Pressure as a means of setting the density of TaNbAl4Ni2 (Cm)

For TaNbAl4Ni2 (Cm), the question is which pressure brings the density to 7.398 g/cm³, within 0.020 g/cm³. This is answered by calculations with PBEsol in GPAW. Runs are limited to 0, 2.5, 5, 7.5 and 10 GPa, and no intermediate settings are available.

At 7.5 GPa, the starting point, the result is 7.501 g/cm³. So far the value is too high. It is known that pressure raises the density. The search therefore moves to 5 GPa, which gives 7.397 g/cm³. The deviation from the target is now within the tolerance. In all, two runs were made.